## Data for crystals that contain oxygen: locating a given bulk modulus

A bulk modulus of 139 GPa, to within 5 GPa, is sought among 12 crystals that contain oxygen. Each candidate in turn is calculated with WC in SIESTA.

Values of the volume per atom for all candidates, obtained in earlier calculations, are collected in the table below.

```
candidate  structure  volume per atom (Å³)
TiZn2PbO6         R3                  11.3
KNbO3            R3m                  12.9
K2TaBiO6       Fm-3m                  13.8
SnO        rock salt                  16.2
SrO        NiAs type                  16.5
KNa3O2         Pn-3m                  16.4
RuO2          rutile                  10.4
MgZnO2         P-4m2                  12.0
CaZn3O4         Amm2                  13.4
SrSb2O6        P-31m                  14.8
SrCa2PbO      P4/mmm                  23.8
MgCdO2         P-4m2                  14.1
```

For crystals that contain oxygen, previous results indicate that the volume per atom and the bulk modulus tend to move in opposite directions, a larger volume per atom mostly accompanying a lower bulk modulus. The next candidate is chosen with this in mind. The first calculation, for KNa3O2, yields 42 GPa. The value is too low. A crystal with a smaller volume per atom is taken next, TiZn2PbO6 (11.3 Å³), and gives 176 GPa. A straight line through the last two results puts the target at a volume per atom of about 12.7 Å³. Of the candidates left, KNbO3 comes closest (12.9 Å³), and it gives 145 GPa. A linear estimate based on the last two results puts the required volume per atom at about 13.2 Å³. The nearest candidate left is CaZn3O4, with 13.4 Å³, and the calculation gives 121 GPa. The search was closed after four runs without a match. On the results so far and the rule guiding the search, the crystal sought should have a volume per atom between 12.9 Å³ and 13.4 Å³, yet none of the untried candidates falls within that interval. The closest value found was that of KNbO3, at 145 GPa.